# Which of the crystals that contain titanium has the wanted maximum zone-centre phonon frequency without LO shift

The task: among 11 crystals that contain titanium, find a crystal with a maximum zone-centre phonon frequency without LO shift of 347 cm⁻¹, within 20 cm⁻¹. UPET with PET-OMat-S calculates one candidate after another. We know the volume per atom of each candidate from earlier calculations, and the table shows these values.

```
candidate           volume per atom (Å³)
Ti2Co2SiGe (P-6m2)                13.774
TiTaAl4 (F222)                    16.610
TiBeCdPb2 (P4/nmm)                24.228
Ti2RuC2N (P-3m1)                   9.914
Ti3Ta3C4N2 (P4mm)                 10.606
HfTi2MoSi4 (Pmm2)                 15.559
HfTi7Si8 (Pm)                     15.256
SrTiZnNi2 (Amm2)                  18.844
HfTiSi3Ge (Cm)                    15.829
TiCuIrW (P4mm)                    14.609
TiVCrN3 (P3m1)                     9.023
```

Earlier results for crystals that contain titanium show that those with a larger volume per atom mostly have a lower maximum zone-centre phonon frequency without LO shift, and this guides the choice of the next candidate.

The search starts with Ti2RuC2N, whose maximum zone-centre phonon frequency without LO shift comes out as 670 cm⁻¹. Since the value is too high, we choose SrTiZnNi2, with a larger volume per atom of 18.844 Å³. The calculation gives 274 cm⁻¹. Joining the last two results by a straight line, we expect the target at a volume per atom of about 17.198 Å³. TiTaAl4, at 16.610 Å³, lies nearest and gives 338 cm⁻¹. So the search ends here, with the crystal it looks for.